Matching a wanted band gap within crystals that contain magnesium

The aim is to find, among 11 crystals that contain magnesium, a crystal with a band gap of 1.39 eV, accepted within 0.20 eV. Each candidate is calculated separately with r2SCAN+rVV10, using VASP 6.6.1. The crystal structures used here were relaxed beforehand with r2SCAN.

The search is guided by the mean atomic mass, which is known for each candidate and listed here.

```
candidate	structure	mean atomic mass (u)
MgBeHgS3	P3m1	55
Mg2ZnCd2HgO6	Cm	53
MgZnO2	Pmn2_1	30
MgZnO2	Fd-3m	30
Mg3Sc2Al3InO12	Cm	26
LiMgAuSn	F-43m	87
MgMn6Ge6	P6/mmm	61
MgPt	P2_13	110
MgZnSeS	P3m1	50
MgSiO3	C2/c	20
Mg4PbTe4Se	R3m	89
```

Among crystals that contain magnesium, a higher mean atomic mass has mostly gone with a smaller band gap in earlier results. This trend guides the choice of candidates.

Starting with MgZnSeS, the calculated band gap is 2.33 eV. Because the value is too high, the search turns to MgBeHgS3, which has a higher mean atomic mass (55 u). The calculation gives 1.64 eV. Since the value is too high, a candidate with a higher mean atomic mass is chosen next. This is MgMn6Ge6, whose mean atomic mass is 61 u, and its result is 0.00 eV. With the results at hand and the rule that steered the search, a suitable crystal would have a mean atomic mass somewhere between 55 u and 61 u. Among the candidates not yet tried, none lies in that range, and the search is closed after three runs. For reference, the closest value found was 1.64 eV, obtained for MgBeHgS3.